The task is to find which of 14 crystals that contain silver has a mean nearest-neighbour distance of 2.785 Å, to within 0.030 Å. Calculations with PBE in CP2K 2026.2 give the mean nearest-neighbour distance of one candidate at a time. We already know the mean atomic mass of every candidate and list it below.

```json
[
  {"candidate": "TiInAgPd (F-43m)", "mean atomic mass (u)": 94},
  {"candidate": "CuAgGeSe3 (Cm)", "mean atomic mass (u)": 80},
  {"candidate": "AgMo (WC type)", "mean atomic mass (u)": 102},
  {"candidate": "AgGaS2 (R3m)", "mean atomic mass (u)": 60},
  {"candidate": "AgAu (R-3m)", "mean atomic mass (u)": 152},
  {"candidate": "Cs2LaAgCl6 (Fm-3m)", "mean atomic mass (u)": 73},
  {"candidate": "InAgO2 (R-3m)", "mean atomic mass (u)": 64},
  {"candidate": "TaNbAg2O6 (R-3)", "mean atomic mass (u)": 59},
  {"candidate": "InAgS2 (I-42d)", "mean atomic mass (u)": 72},
  {"candidate": "Ag2BrCl (R-3m)", "mean atomic mass (u)": 83},
  {"candidate": "Ag2Pt (antifluorite)", "mean atomic mass (u)": 137},
  {"candidate": "Al2Ni2CuAg (Amm2)", "mean atomic mass (u)": 57},
  {"candidate": "NiAg (R-3m)", "mean atomic mass (u)": 83},
  {"candidate": "AgAuPd6Sn4 (P-3m1)", "mean atomic mass (u)": 118}
]
```

The choice follows a trend from earlier results for crystals that contain silver: those with a higher mean atomic mass mostly have a larger mean nearest-neighbour distance.

A calculation for InAgS2, the first candidate, yields 2.533 Å. That is too low, so the next candidate has a higher mean atomic mass: AgMo, at 102 u. It gives 2.775 Å. This crystal fits the target of 2.785 Å, and the search concludes after two runs in total.